Candidates from films with (11-20) faces with a required electron affinity

Which of 10 films with (11-20) faces has an electron affinity of 5.00 eV, within 0.08 eV? To find out, we calculate the electron affinity of one candidate after another with PBEsol in Quantum ESPRESSO.

The table below gives the band gap of the candidates, as obtained in earlier calculations.

\begin{tabular}{lrrr}
\hline
candidate & crystal structure & film & band gap (eV) \\
\hline
AlIn2Sb3(11-20) & P3m1 & 9.1 Å & 0.74 \\
In4AsP2N(11-20) & R3m & 6.1 Å & 0.57 \\
Ga3In2P5(11-20) & R3m & 7.9 Å & 1.21 \\
MgTe(11-20) & wurtzite & 6.8 Å & 2.67 \\
Zn4CdSe5(11-20) & R3m & 6.1 Å & 1.80 \\
MgZnTe2(11-20) & R3m & 6.6 Å & 1.80 \\
Ca2HN(11-20) & P-3m1 & 10.4 Å & 0.96 \\
AlB2N3(11-20) & P3m1 & 5.5 Å & 2.75 \\
Al3In2P5(11-20) & R3m & 6.0 Å & 0.53 \\
In5SbAs4(11-20) & R3m & 4.4 Å & 1.39 \\
\hline
\end{tabular}

Among films with (11-20) faces, a larger band gap has mostly gone together with a smaller electron affinity in earlier results. The search uses this as a guide. For In4AsP2N(11-20), the first crystal calculated, the result is 4.48 eV. That is below the target, so we choose Al3In2P5(11-20), whose band gap of 0.53 eV is smaller. It gives 5.00 eV. Since this is within the tolerance of the target, no further crystals need to be examined.